Using r2SCAN+D3(BJ) in VASP 6.6.1, I looked for the biaxial strain in the (001) plane at which the volume per atom of SbSeI (Pnma) equals 32.07 Å³ to within 0.04 Å³. Only the following settings could be computed: 0, +0.75, +1.5 and +2.25 %.

The first calculation, at +1.5 %, comes out at 32.62 Å³.

So far the value was too high. It is well established that stretching a crystal usually gives it more volume, so the next setting to try was 0 %, and it gave 32.08 Å³.

Since this is within the tolerance, there was no need for another run.